Suppose we need a crystal with an elastic constant C12 of 24 GPa, within 4 GPa, from a set of 14 crystals that contain strontium. Calculations with PBE in SIESTA are done for one candidate after another.

Earlier calculations provide the mean nearest-neighbour distance of each candidate, and we list these values here.

| candidate | structure | mean nearest-neighbour distance (Å) |
|---|---|---|
| SrLi4S2Br2 | P4/mmm | 2.57 |
| SrCuO2 | P4/mmm | 2.15 |
| SrLi4Te2Br2 | P4/mmm | 2.81 |
| Sr4Sb2O | I4/mmm | 2.87 |
| SrLi2Ga2 | I4/mmm | 2.74 |
| SrO | rock salt | 2.59 |
| SrSe | rock salt | 3.16 |
| SrNbO3 | cubic perovskite | 2.20 |
| Sr4As2O | I4/mmm | 2.76 |
| BaSr3 | Fm-3m | 4.10 |
| SrMgS2 | R-3m | 2.78 |
| SrFeO3 | cubic perovskite | 2.09 |
| SrMg2P2 | P-3m1 | 2.73 |
| SrCa | CsCl type | 3.91 |

Earlier results help here. Among crystals that contain strontium, those whose mean nearest-neighbour distance is larger mostly have an elastic constant C12 that is lower, and this guides the choice.

The first candidate is BaSr3, and its elastic constant C12 comes out as 13 GPa.

This is too low, so we turn to a crystal with a smaller mean nearest-neighbour distance: SrCa, with 3.91 Å. It gives 15 GPa.

A straight line through the last two results puts the target at a mean nearest-neighbour distance of about 3.06 Å. Of the remaining candidates, SrSe comes nearest with 3.16 Å, and it gives 16 GPa.

Since the result is too low, we move to Sr4Sb2O, whose mean nearest-neighbour distance of 2.87 Å is smaller. Its result is 21 GPa.

This is the crystal that was sought, so the search ends here.